To find where the volume per atom of In6AsP5 (C222) equals 26.1 Å³ within 0.1 Å³, we vary the biaxial strain in the (001) plane and calculate each setting with PBEsol in VASP 6.6.1. We compute this quantity only at -2.4, -1.2, 0, +1.2 and +2.4 %.

The search begins at 0 %, which yields 25.8 Å³. The value so far is too low. Since stretching a crystal usually gives it more volume, the next run uses +2.4 %, which gives 26.4 Å³. From a linear estimate, the target lies at about +1.2 %. The nearest setting we can use is +1.2 %, and it yields 26.1 Å³. With 26.1 Å³ at +1.2 %, the result matches the target of 26.1 Å³, and the search takes three runs.